Density of ZnCd5Se3S3 (P3m1) as a function of biaxial strain in the (0001) plane

We look for the biaxial strain in the (0001) plane at which ZnCd5Se3S3 (P3m1) has a density of 5.144 g/cm³. A deviation of up to 0.006 g/cm³ is accepted. Each run is an r2SCAN calculation with VASP. The list of possible settings is fixed: -1, -0.5, 0, +0.5 and +1 %. Runs at other settings are not possible.

At 0 %, the first calculation gives 5.086 g/cm³.

The search stands at a value that is too low. It is known that stretching a crystal usually lowers its density. Following that, the next setting is -1 %. It gives 5.145 g/cm³.

The result falls within the tolerance. The search is done, with two runs in total.

Interpolated between the runs, the setting for exactly 5.144 g/cm³ is about -0.983 %.